### Screening single layers by electron affinity

Target: an electron affinity of 4.68 eV, within 0.10 eV. Candidates: 11 single layers. Method: MS2 in VASP, one candidate per run. Structures come from a prior relaxation with PBEsol.

From earlier calculations, the candidates have the following band gaps:

```
candidate  band gap (eV)
BiSbSe3              0.8
ZnCdBr4              4.0
Al3BN4               3.2
BiSbS3               0.9
SnO                  3.2
AlBN2                3.7
BN                   4.9
BiSbTe3              0.9
ZnHgBr4              2.3
SrPSe3               2.8
CaZnBr4              3.9
```

Among single layers, earlier results link a larger band gap to a smaller electron affinity in most cases. The search uses this.

1. For SnO, the first candidate, the electron affinity comes out as 2.54 eV.
2. This is too low, so the next candidate has a smaller band gap: BiSbS3, at 0.9 eV. It gives 5.06 eV.
3. Too high, so the search moves to a larger band gap and takes ZnHgBr4 (2.3 eV), which yields 4.64 eV.

This crystal is the one sought, and the search ends.